The question was which of 16 films that contain tungsten has a density of states near the Fermi level of 0.52 states/eV per atom, to within 0.02 states/eV per atom. I calculated the density of states near the Fermi level for one candidate at a time with PBEsol in Quantum ESPRESSO. The table below gives the mean nearest-neighbour distance for each candidate, taken from earlier calculations.

```
candidate         crystal structure                     film  mean nearest-neighbour distance (Å)
NbW4(110)                    I4/mmm                    9.0 Å                                 2.67
Nb3W3Se2O10(100)                  –  10 Å, Se at the surface                                 2.06
TaWO4(100)                     Cmmm                   14.0 Å                                 1.97
NbWMo2(010)                    Cmmm                    9.0 Å                                 2.68
TaW2C3(11-20)                 P-6m2                    7.3 Å                                 2.11
NbW2Mo4(0001)                     –  13 Å, Nb at the surface                                 2.63
TiW(100)                       Cmmm                    6.3 Å                                 2.62
HfWN2(10-10)                  P-3m1                   10.1 Å                                 2.10
W5Mo2(110)                     C2/m                    4.3 Å                                 2.48
Ta2WN3(10-10)                 P-62m                    4.5 Å                                 1.99
WMo(010)                       Cmmm                   13.4 Å                                 2.67
AlRu2W(110)                 Heusler                    6.4 Å                                 2.56
Ti2NbW3C6(010)                 C2/m                    9.2 Å                                 2.10
WN(11-20)                   WC type                   11.4 Å                                 2.13
AgW2(001)                      Fmmm                    6.9 Å                                 2.69
TiWSi2(100)                  Pmn2_1                    7.9 Å                                 2.44
```

Among films that contain tungsten, a larger mean nearest-neighbour distance usually goes with a higher density of states near the Fermi level, at least in earlier results. That steered which candidates I picked. I started with NbW2Mo4(0001), which came out at 0.86 states/eV per atom. That is too high, so the next candidate had a smaller mean nearest-neighbour distance: TiWSi2(100), at 2.44 Å. It gave 0.76 states/eV per atom. Too high, so I moved to a crystal with a smaller mean nearest-neighbour distance, namely WN(11-20) (2.13 Å), which gave 0.51 states/eV per atom. This crystal fits the target, so no further candidates needed checking.